Question: which of 16 crystals of 5 elements has a formation energy of -0.2304 eV/atom, within 0.0400 eV/atom? The formation energy is calculated with LDA in SIESTA 5.4.2, one candidate at a time.

The mean nearest-neighbour distance of every candidate is known from earlier calculations and listed below.

```
candidate                mean nearest-neighbour distance (Å)
Hf2W2Te6SeS (Pm)                                       2.645
Nb2W2TeSe4S3 (Cm)                                      2.476
Ni8Cu2Ag2Sn3Sb (I4/mmm)                                2.542
Al2Ga2In4Se5S3 (Pm)                                    2.453
Al3GaIn4Se5S3 (Pm)                                     2.449
Li2ZnGeSe2S2 (Fmm2)                                    2.320
ZnAg2GeSe2S2 (Fmm2)                                    2.360
Mg4SiGe2SnN8 (P1)                                      1.889
CuAgHgSnSe4 (Ama2)                                     2.485
Al2In4Sb4PN (P-4m2)                                    2.532
PtSn2Te3SeS2 (P3m1)                                    2.721
YSc4AlIn2N8 (C2/m)                                     2.209
LiInBiSb7Te14 (Pm)                                     2.978
Ti2PdPtSiGe (P-4m2)                                    2.514
Cd2Hg2TeSeS2 (Amm2)                                    2.567
AlGa4InSe3S3 (Cm)                                      2.393
```

Since a larger mean nearest-neighbour distance has mostly meant a higher formation energy for crystals of 5 elements in earlier results, the next candidate is picked by its mean nearest-neighbour distance.

First candidate: Mg4SiGe2SnN8, with a formation energy of -1.0839 eV/atom. Since the result falls short of the target, the next candidate is chosen with a larger mean nearest-neighbour distance. This is Li2ZnGeSe2S2, with a mean nearest-neighbour distance of 2.320 Å, and its calculation yields -0.8489 eV/atom. The result is too low. Next comes Hf2W2Te6SeS, whose mean nearest-neighbour distance is larger (2.645 Å). It gives -0.4667 eV/atom. A straight line through the last two results puts the target at a mean nearest-neighbour distance of about 2.846 Å. Of those left, PtSn2Te3SeS2 comes nearest (2.721 Å) and gives -0.2846 eV/atom. To go up, the next choice is LiInBiSb7Te14, whose mean nearest-neighbour distance of 2.978 Å is larger. It gives -0.2100 eV/atom. This crystal is the one the search was looking for.